### Search over the biaxial strain in the (010) plane for a target mean nearest-neighbour distance of Al2GaInN4 (Pm)

The aim of this part was to find the biaxial strain in the (010) plane at which the mean nearest-neighbour distance of Al2GaInN4 (Pm) reached 1.9563 Å, within 0.0010 Å. To answer this, calculations were run with SevenNet-0 in SevenNet. The only settings at which runs could be carried out were 0, +0.75, +1.5 and +2.25 %.

A first run was made at +2.25 %. It gave 1.9668 Å.

At this point the value was too high. From physics, stretching a crystal usually moves its atoms apart. Following this, +1.5 % was run next and gave 1.9593 Å.

The last step had not gone far enough, although the direction was correct. The next run, at +0.75 %, gave 1.9523 Å.

The search ended without a suitable setting. The target of 1.9563 Å lay between the results for +0.75 % and +1.5 %, which are neighbouring settings, but neither result was within the tolerance. The closer one was +1.5 %, with 1.9593 Å, and a straight line between the two results reached the target at about +1.18 %.